To determine the biaxial strain in the (0001) plane at which MgI2 (R-3m) attains a density of 4.637 g/cm³, within 0.008 g/cm³, a series of PBE+D3(BJ) calculations was carried out in VASP 6.6.1. Only the settings -2.4, -1.6, -0.8 and 0 % can be examined, as the runs are restricted to these values.

The value obtained at -2.4 %, the starting point, is 4.751 g/cm³. It is known that stretching a crystal usually lowers its density. As the result so far was too high, the search continued with -0.8 %, yielding 4.638 g/cm³. That result falls within the tolerance, which brought the search to an end.